A target phonon-limited resistivity at 300 K: choosing among crystals that contain oxygen

We look for a phonon-limited resistivity at 300 K of 40.9 μΩ cm, within 2.0 μΩ cm, among 16 crystals that contain oxygen, calculating one candidate at a time with PBEsol in the unnamed code. Earlier calculations give the Drude plasma energy of each candidate:

```json
[
  {"candidate": "NbVCO", "structure": "P3m1", "Drude plasma energy (eV)": 3.51},
  {"candidate": "AgO", "structure": "P4_2/mmc", "Drude plasma energy (eV)": 3.40},
  {"candidate": "Hf4O", "structure": "Pm-3m", "Drude plasma energy (eV)": 4.81},
  {"candidate": "CuO", "structure": "P4_2/mmc", "Drude plasma energy (eV)": 3.72},
  {"candidate": "ZrHfCO", "structure": "P4/mmm", "Drude plasma energy (eV)": 6.91},
  {"candidate": "Ag2O", "structure": "CdI2 type", "Drude plasma energy (eV)": 4.84},
  {"candidate": "CoPtO2", "structure": "R-3m", "Drude plasma energy (eV)": 4.65},
  {"candidate": "La3ZrO", "structure": "Pm-3m", "Drude plasma energy (eV)": 4.15},
  {"candidate": "Ti2O", "structure": "CdI2 type", "Drude plasma energy (eV)": 3.63},
  {"candidate": "Y3MgO", "structure": "Pm-3m", "Drude plasma energy (eV)": 3.41},
  {"candidate": "Sr3MgO", "structure": "Pm-3m", "Drude plasma energy (eV)": 2.89},
  {"candidate": "Y3ScO", "structure": "Pm-3m", "Drude plasma energy (eV)": 3.32},
  {"candidate": "Zr2Hf2O", "structure": "P4/mmm", "Drude plasma energy (eV)": 4.86},
  {"candidate": "Sc3GaO", "structure": "Pm-3m", "Drude plasma energy (eV)": 3.69},
  {"candidate": "CoPdO2", "structure": "R-3m", "Drude plasma energy (eV)": 3.57},
  {"candidate": "ZrHfCO", "structure": "P3m1", "Drude plasma energy (eV)": 3.21}
]
```

Earlier results show a rule for crystals that contain oxygen: if the Drude plasma energy is higher, the phonon-limited resistivity at 300 K is mostly lower. The choice follows this rule. The calculation for ZrHfCO (P4/mmm), the first candidate, gives 20.5 μΩ cm. This lies below the target. A crystal with a lower Drude plasma energy comes next, namely Zr2Hf2O (4.86 eV), and the result is 18.4 μΩ cm. Zr2Hf2O does not follow the rule of thumb, since its result is further from the target. So Drude plasma energy is only a rough guide, and the search continues. Since the value is too low, the next candidate has a lower Drude plasma energy: Sc3GaO with 3.69 eV, giving 26.2 μΩ cm. Too low. We pick a crystal with a lower Drude plasma energy, Sr3MgO (2.89 eV), and get 40.0 μΩ cm. That matches 40.9 μΩ cm closely enough, and we have found our crystal.